Which strain along [010] under uniaxial stress gives FePI (Pmn2_1) the wanted transverse strain

At which strain along [010] under uniaxial stress does FePI (Pmn2_1) have a transverse strain of 0.510 %, within 0.050 %? The calculations below, done with PBEsol in VASP 6.6.1, answer this. We can only run the calculations at -2, -1, +1 and +2 %.

The first setting is +1 %. The result is -0.237 %. The value so far is too low. Since a crystal that is stretched in one direction usually shrinks across it, the next run was -1 %, which gave 0.238 %. A linear estimate through the last two runs gives about -2.1 %. -2 % is the nearest setting there, with 0.487 %. That is close enough to 0.510 %, so no further runs are needed.